Which biaxial strain in the (110) plane gives Zr3HfO8 (P-42m) the wanted minimum direct gap

Here is how I found the biaxial strain in the (110) plane at which Zr3HfO8 (P-42m) has a minimum direct gap of 5.80 eV, to within 0.01 eV. All runs were done with HSE06 in the unnamed plane-wave code. The geometries come from an earlier relaxation with PBEsol, not from these calculations. I should add that I can only run the calculations at -3, -2, -1 and 0 % and at nothing in between.

To begin with I tried 0 %, which gave 5.91 eV. With the first run at the very end of the range and its value too high, there was just one direction left to go. −2 % came next and gave 5.80 eV. Since this lies within the tolerance, the search was complete after two runs.